The aim was to identify which of 14 crystals that contain niobium had a band gap of 1.2 eV within 0.1 eV. Candidates were calculated one after the other with HSE06 in VASP 6.6.1. The following table lists the candidates together with their formation energy, taken from earlier calculations.

```
candidate          structure  formation energy (eV/atom)
NaNbO3                  P4mm                       −2.63
LaNbS4                  C2/c                       −1.51
NaNbO3      cubic perovskite                       −2.62
BaScNbSnO6               R3m                       −2.81
NbInO4                  P2/c                       −2.39
NbCo2Ru               P4/mmm                        0.13
NbBiO4                I4_1/a                       −2.18
KNaNb2O6                Pmma                       −2.63
Mg2NbAlO6              Fm-3m                       −2.52
LiNbO3                   R3c                       −2.72
NbAu3Te3Se               R3m                       −0.38
KNaTaNbO6               Pmmm                       −2.69
Sr2NbAlO6              Fm-3m                       −3.15
SrNbNO2                 P4mm                       −2.42
```

Previous results on crystals that contain niobium showed the formation energy and the band gap mostly moving in opposite directions, those with a higher formation energy having a smaller band gap. This guided the search.

First, 0.0 eV was obtained for NbCo2Ru. The value lay below the target, and the search moved to a lower formation energy. The candidate LaNbS4, with a formation energy of −1.51 eV/atom, gave 1.2 eV. This crystal was therefore identified as the one sought, and the search ended after two runs.